Among 12 crystals that contain zinc, we search for one with a mean nearest-neighbour distance of 2.1325 Å within 0.0300 Å, calculating each candidate separately with vdW-DF-C09 in SIESTA 5.4.2.

The candidates, with their known mean atomic mass, are:

```json
[
  {"candidate": "ZnO (zinc blende)", "mean atomic mass (u)": 41},
  {"candidate": "MgZn2CdO4 (Pm)", "mean atomic mass (u)": 41},
  {"candidate": "CsKZnSe2 (P-4m2)", "mean atomic mass (u)": 79},
  {"candidate": "MgZn2O3 (Cm)", "mean atomic mass (u)": 34},
  {"candidate": "ZnO (wurtzite)", "mean atomic mass (u)": 41},
  {"candidate": "CaZn2CdO4 (Amm2)", "mean atomic mass (u)": 43},
  {"candidate": "Zn2CuO3 (P3m1)", "mean atomic mass (u)": 40},
  {"candidate": "Zn2GeO4 (spinel)", "mean atomic mass (u)": 38},
  {"candidate": "Zn4SnS5 (R-3m)", "mean atomic mass (u)": 54},
  {"candidate": "ZnAg (CsCl type)", "mean atomic mass (u)": 87},
  {"candidate": "Zn3SbAs (Pm-3m)", "mean atomic mass (u)": 79},
  {"candidate": "Zn2HgTe3 (I-4m2)", "mean atomic mass (u)": 119}
]
```

For crystals that contain zinc, a higher mean atomic mass mostly goes with a larger mean nearest-neighbour distance, as earlier results show. We use this to choose.

We begin with Zn2CuO3 and obtain 1.9529 Å. Too low, then. Next is Zn4SnS5, whose mean atomic mass of 54 u is higher, and it yields 2.5707 Å. Next, a linear estimate gives a mean atomic mass of about 44 u, and CaZn2CdO4, with 43 u, is the closest candidate left. It gives 2.0243 Å. After three runs, the search stops. Given the results and the guiding rule, the wanted crystal should have a mean atomic mass between 43 u and 54 u, yet no candidate still untried lies in that range. Of all the crystals computed, CaZn2CdO4 came closest, with 2.0243 Å.